At what pressure does the lattice parameter a of LaAlO3 (R-3c) come to 5.295 Å, within a tolerance of 0.005 Å? Calculations with PBEsol in Quantum ESPRESSO are used to find out. For this question the available runs cover 0, 3, 6, 9 and 12 GPa only.

At 0 GPa, the starting point, the calculation yields 5.346 Å. So far the result is too high. It is known that pressure usually shortens the lattice parameters, so 3 GPa is the natural next step, and it gives 5.319 Å.

A linear estimate from the last two results puts the target near 5.7 GPa, so the next run is at 6 GPa, the closest setting available, and gives 5.294 Å. The result lies within the allowed deviation from the target, so the search ends after three runs.